### Which of the sheets that contain germanium had the wanted electron affinity

The goal was to find, among 12 sheets that contain germanium, a crystal with an electron affinity of 4.343 eV, give or take 0.040 eV. Candidates were calculated one by one with LDA in VASP 6.6.1. All crystal structures had been relaxed beforehand using rev-vdW-DF2. For each candidate, the band gap was known from previous calculations. These values are collected in the following table.

<table>
<tr><th>candidate</th><th>form</th><th>band gap (eV)</th></tr>
<tr><td>Ge2PBr</td><td>single layer</td><td>1.148</td></tr>
<tr><td>Ge4Te2SeS</td><td>2 layers</td><td>0.577</td></tr>
<tr><td>Sc2Ge2Se5</td><td>single layer</td><td>0.869</td></tr>
<tr><td>GeSnBi4Te8</td><td>single layer</td><td>0.626</td></tr>
<tr><td>TlGeF3</td><td>2 layers</td><td>3.286</td></tr>
<tr><td>GeBiSbTe4</td><td>2 layers</td><td>0.454</td></tr>
<tr><td>Ge2SeS</td><td>single layer</td><td>1.186</td></tr>
<tr><td>GeBi2Te4</td><td>single layer</td><td>0.928</td></tr>
<tr><td>GeS</td><td>3 layers</td><td>1.266</td></tr>
<tr><td>GeSe</td><td>2 layers</td><td>0.918</td></tr>
<tr><td>Ge2Bi3SbTe8</td><td>single layer</td><td>0.880</td></tr>
<tr><td>GeSnS3</td><td>2 layers</td><td>1.411</td></tr>
</table>

This rule held for sheets that contain germanium in earlier results: those with a larger band gap mostly had a smaller electron affinity. It shaped the order of the search.

1. The first candidate was Ge2Bi3SbTe8, with an electron affinity of 4.431 eV.
2. The value was too high, pointing to a larger band gap. The next candidate, GeBi2Te4 with 0.928 eV, gave 4.470 eV.
3. Contrary to the rule of thumb, GeBi2Te4 took the value further from the target. The band gap alone did not decide the outcome, and the search continued. With the result too high, the next pick was Ge2PBr, whose band gap was larger at 1.148 eV. It gave 4.578 eV.
4. The result for Ge2PBr moved away from the target, against the rule of thumb, so the band gap was not all that counted. The search went on. With the result too high, the next pick was GeSnS3, whose band gap was larger at 1.411 eV. It gave 4.317 eV.

That was close enough to 4.343 eV, so this crystal was the one the search had been looking for. It took four runs.